Aluminium-doped crystals: looking for a chosen substitution energy

Among 11 aluminium-doped crystals I want to find one with a substitution energy of 1.4 eV, within 0.1 eV. The substitution energy is computed with PBEsol in the unnamed code for one candidate after another.

From earlier calculations I already know the distance to the site's neighbours of each candidate:

| candidate | crystal structure | defect | mean distance to neighbours (Å) |
|---|---|---|---|
| MgZnSiO4 | Imma | Al-doped, cell of 56 atoms | 1.943 |
| CdCN2 | R-3m | Al-doped, cell of 32 atoms | 2.041 |
| MgZn4CdO6 | Cm | Al-doped, cell of 24 atoms | 1.818 |
| Fe2CoNi2 | I4/mmm | Al-doped, cell of 25 atoms | 2.508 |
| TiIrO4 | Cmmm | Al-doped, cell of 24 atoms | 1.914 |
| CoNi2Si6 | Immm | Al-doped, cell of 36 atoms | 2.383 |
| Zn2PHO5 | P-1 | Al-doped, cell of 36 atoms | 1.881 |
| Pt2SiGe | Pm | Al-doped, cell of 32 atoms | 2.655 |
| GaFeCo2 | Heusler | Al-doped, cell of 32 atoms | 2.436 |
| Hf2SiC | Pmn2_1 | Al-doped, cell of 32 atoms | 2.750 |
| Hf3Si2 | P4/mbm | Al-doped, cell of 30 atoms | 2.759 |

For aluminium-doped crystals, I know from earlier results that the substitution energy mostly rises with the distance to the site's neighbours. Where I need a higher substitution energy, I pick a candidate whose distance to the site's neighbours is larger. I start with Al-doped MgZnSiO4, whose substitution energy comes out at 0.6 eV. The result is too low. The next candidate should have a larger distance to the site's neighbours, so I take Al-doped CoNi2Si6, with 2.383 Å, and obtain -0.2 eV. The rule of thumb does not hold for Al-doped CoNi2Si6, whose result moved away from the target. Evidently the distance to the site's neighbours is not everything. The search goes on. Since the value lies below the target, I choose a crystal with a larger distance to the site's neighbours. This is Al-doped Pt2SiGe (2.655 Å), which gives -1.2 eV. The result for Al-doped Pt2SiGe moved away from the target, against the rule of thumb, so the distance to the site's neighbours is not all that matters. I carry on with the search. Since the value lies below the target, I choose a crystal with a larger distance to the site's neighbours. This is Al-doped Hf3Si2 (2.759 Å), which gives 1.4 eV. This is near enough to 1.4 eV, and I take this crystal as the one sought.